Calculations with PBEsol in VASP are used to determine the strain along [001] under uniaxial stress at which the uniaxial stress of K2MgHfO4 (C2/m) equals −3.4 GPa, within 0.3 GPa. It is assumed that runs are possible at -2, -1, +1 and +2 % and at no other settings.

At +2 %, the calculation yields 2.9 GPa.

It is known that more stretching needs more tensile stress. With the current value too high, the setting is therefore moved to +1 %, and 1.5 GPa is obtained.

Drawing a straight line through the two most recent results places the target at about −2.5 %. The calculation is carried out at −2 %, the setting closest to this, giving −3.3 GPa.

This is within the tolerance, and the search is ended.

The table below lists the runs described above, in the order in which they were performed.

| strain (%) | uniaxial stress (GPa) |
|---|---|
| 2 | 2.9 |
| 1 | 1.5 |
| −2 | −3.3 |